The task is to find the biaxial strain in the (0001) plane that brings the minimum direct gap of Zn3TeS2 (P3m1) to 0.25 eV, within 0.01 eV. Calculations with LDA in SIESTA answer it. We restrict the search to -2, -1, 0, +1 and +2 %, since the setup allows runs at these settings only.

The first run, at -1 %, gives 0.30 eV. Too high so far. To learn which way to go, we add a run at +1 %, which gives 0.38 eV.

The last two runs define a straight line that meets the target at roughly -2.2 %. We take -2 %, the nearest available setting, and obtain 0.25 eV. This is within the tolerance, so the search ends.